The biaxial strain in the (010) plane at which the density of MgCd2Sn2S5 (Imm2) reaches 5.292 g/cm³, within 0.009 g/cm³, is sought by calculations with LDA in CP2K. No settings other than -0.8, 0, +0.8 and +1.6 % were considered in the runs.

Starting at 0 %, a value of 5.228 g/cm³ is obtained.

So far the value is too low. -0.8 % is tried next, since stretching a crystal usually lowers its density. It gives 5.291 g/cm³. The target of 5.292 g/cm³ is met within the tolerance, and the search is stopped.